The task is to find which of 11 films that contain nitrogen has an ionisation energy of 8.1 eV, within 0.1 eV. For this, the ionisation energy of one candidate after another is calculated with LDA, using GPAW. A different method, PBEsol, had been used to relax the crystal structures before these calculations were made.

The band gap of each candidate is known from earlier calculations and is listed in the following table.

```
candidate           crystal structure                     film  band gap (eV)
GaIn3N4(10-10)                      –  12 Å, Ga at the surface          0.415
ScAlN2(010)                      Pmmn                    8.7 Å          1.015
Al3B5As2N10(11-20)                  –   7 Å, As at the surface          1.927
Al5GaN6(10-10)                      –   9 Å, Al at the surface          2.863
Ca2HN(11-20)                    P-3m1                   10.4 Å          0.949
GaNO4(100)                        I-4                    4.5 Å          3.204
Al2GaP2N(100)                    Imm2                    7.2 Å          0.606
Ga2AsN(11-20)                    P3m1                    3.6 Å          1.986
Ga2InN3(110)                        –  10 Å, In at the surface          0.195
AlGaPN(11-20)                    P3m1                    3.5 Å          2.470
In2PN(11-20)                      R3m                    5.7 Å          0.381
```

Earlier results for films that contain nitrogen show that those with a larger band gap mostly have a higher ionisation energy. This is used to guide the choice of the next candidate.

First, In2PN(11-20) is calculated, and a value of 5.2 eV is found. The value is too low. The next candidate is therefore Al5GaN6(10-10), whose band gap of 2.863 eV is larger, and 6.1 eV is found for it. The result lies below the target. For this reason GaNO4(100) is taken next, as its band gap is larger (3.204 eV). A value of 8.1 eV is obtained. This crystal is therefore the one that was looked for, and the search is complete.